# Finding the strain along [010] under uniaxial stress that gives Zr3Ti3C2N4 (Cm) a target volume per atom

Target: a volume per atom of 11.227 Å³ for Zr3Ti3C2N4 (Cm), within 0.009 Å³. The strain along [010] under uniaxial stress is varied in PET-MAD-S 1.6 runs with UPET. We can run at 0, +1, +2 and +3 % only.

A first run at 0 % yields 11.114 Å³.

Stretching a crystal usually gives it more volume. With the current value too low, the next setting is +2 %, which yields 11.232 Å³.

This is within tolerance of the target, so the search ends.

An interpolation between runs gives about +1.92 % for exactly 11.227 Å³.